## Finding the right strain along [1-100] under uniaxial stress for the volume per atom of Zn2Cd2SeS3 (P3m1)

In this part we want to find the strain along [1-100] under uniaxial stress at which the volume per atom of Zn2Cd2SeS3 (P3m1) reaches 23.212 Å³, within 0.020 Å³. To answer this we ran calculations with Stillinger-Weber in LAMMPS. The runs were limited to 0, +1.2, +2.4 and +3.6 %, so no other settings were available to us.

The first run, at +1.2 %, gives 22.977 Å³. So far the value is too low. We know that stretching a crystal usually gives it more volume, so the next step was +2.4 %, which gave 23.098 Å³. Following a straight line through the two latest points, the target should be at roughly +3.5 %. At +3.6 %, the closest setting available, we get 23.217 Å³. We stopped here, since this result is within the tolerance. In total the search took three runs.

For reference, the following table collects every run described above in the order they were done.

| strain (%) | volume per atom (Å³) |
|---|---|
| 1.2 | 22.977 |
| 2.4 | 23.098 |
| 3.6 | 23.217 |